## A crystal with the wanted maximum zone-centre phonon frequency without LO shift among crystals that contain silver

Which of 9 crystals that contain silver has a maximum zone-centre phonon frequency without LO shift of 743.70 cm⁻¹, within 30.00 cm⁻¹? We calculate the maximum zone-centre phonon frequency without LO shift for one candidate at a time, with CHGNet 0.3.0 in the chgnet package.

The bulk modulus of each candidate is known from earlier calculations:

| candidate | structure | bulk modulus (GPa) |
|---|---|---|
| TiAg2MoO6 | P4/mmm | 165.13 |
| Ag3Au | Cu3Au type | 84.62 |
| ZnAg | CsCl type | 83.73 |
| AgSn2SbO6 | R3 | 76.28 |
| Ag3Hg | Cu3Au type | 65.03 |
| ZnAg3 | Cu3Au type | 89.83 |
| MgAg3 | Cu3Au type | 57.37 |
| InAg2SbO5 | P4mm | 85.85 |
| Hf2AgSbO6 | R3 | 88.70 |

For crystals that contain silver, earlier results link a higher bulk modulus mostly to a higher maximum zone-centre phonon frequency without LO shift. The next candidate is chosen accordingly.

The first calculation, for AgSn2SbO6, gives 578.58 cm⁻¹. This is too low, so next is a crystal with a higher bulk modulus: ZnAg3, with 89.83 GPa. It gives 156.16 cm⁻¹. ZnAg3 goes against the expected trend and lands further from the target, so more than bulk modulus matters here. The search continues. Since the value is too low, we pick TiAg2MoO6, whose bulk modulus is higher at 165.13 GPa. The result is 733.88 cm⁻¹. The target of 743.70 cm⁻¹ is met, and the search ends with this crystal.